## Finding a crystal with a wanted transverse speed of sound among crystals of space group P4/mmm that contain oxygen

The question was which of 9 crystals of space group P4/mmm that contain oxygen has a transverse speed of sound of 4.0 km/s, within 0.1 km/s. The transverse speed of sound had to be calculated with PET-OMat-S in UPET 0.3.1 for one candidate at a time.

The mean atomic mass is already known for every candidate and is listed below:

| candidate | mean atomic mass (u) |
|---|---|
| BaFe2PbO6 | 55 |
| La2TiGaO6 | 49 |
| CaFe2PbO6 | 45 |
| Ca2TiVO6 | 27 |
| GaPb2SbO6 | 70 |
| Sr2MnCrO6 | 38 |
| SrFe2PbO6 | 50 |
| CsYZr2O6 | 50 |
| Sr2HfCrO6 | 50 |

To choose the next candidate, I relied on earlier results for crystals of space group P4/mmm that contain oxygen: those with a higher mean atomic mass mostly show a lower transverse speed of sound.

For Sr2HfCrO6, the first candidate, the result was 3.8 km/s. This value is too low. A lower mean atomic mass was called for, so I chose CaFe2PbO6, at 45 u, which gave 3.4 km/s. The value for CaFe2PbO6 departed from the target rather than approaching it. The mean atomic mass therefore cannot be all that matters, but the search continued. To bring the value up, the next crystal needed a lower mean atomic mass. I took Ca2TiVO6, with 27 u, and the result was 4.0 km/s. This is the crystal sought. The search took three runs in total.